Which of 9 films with (11-20) faces that contain sulfur has an ionisation energy of 5.6 eV, within 0.1 eV? We answer this by calculating the ionisation energy of one candidate after another with PBEsol in Quantum ESPRESSO 7.5. Earlier calculations provide the band gap of each candidate, listed as follows.

| candidate | crystal structure | film | band gap (eV) |
|---|---|---|---|
| In2CS(11-20) | R3m | 7.6 Å | 0.583 |
| Cd3Se2S(11-20) | P-3m1 | 7.9 Å | 0.568 |
| Hg3Te2S(11-20) | P3m1 | 6.7 Å | 0.728 |
| Ga4CdSb4S(11-20) | R3m | 4.3 Å | 1.169 |
| ScInS2(11-20) | – | 7 Å, S at the surface | 0.994 |
| Mg5SeS4(11-20) | R3m | 8.1 Å | 3.001 |
| BeCdSeS(11-20) | R3m | 7.7 Å | 2.251 |
| MgZnHgS3(11-20) | P3m1 | 6.0 Å | 1.941 |
| CdZnS2(11-20) | R3m | 9.9 Å | 1.855 |

For films with (11-20) faces that contain sulfur, earlier results indicate that the ionisation energy is mostly higher where the band gap is larger. This trend guides the search. As the first candidate, BeCdSeS(11-20) has an ionisation energy of 6.1 eV. Being above the target, the result calls for a smaller band gap. The next candidate, Ga4CdSb4S(11-20) at 1.169 eV, gives 5.0 eV. A straight line through the two most recent results meets the target at a band gap near 1.759 eV. The nearest remaining candidate, CdZnS2(11-20) with 1.855 eV, gives 6.0 eV. The search ended without a match. The results so far and the rule that guided the search place the wanted crystal at a band gap between 1.169 eV and 1.855 eV, but none of the untried candidates falls in that range. The closest value came from CdZnS2(11-20), at 6.0 eV.